This search addresses the share of Co replaced by Pt at which FeCo2Ni (R3m) attains a lattice parameter c of 25.6213 Å (tolerance 0.0700 Å), using UPET 0.3.1 at the PET-OMat-S level. Only the settings 0, 25, 50, 75 and 100 % were accessible to the calculations.

At 100 %, a value of 26.0057 Å is obtained. The value from the first run at an extreme setting was found to be too high, which left settings on one side only. 75 % was taken next and gave 25.6398 Å. With this value, the target of 25.6213 Å is reached within the tolerance after two runs, and the search was stopped.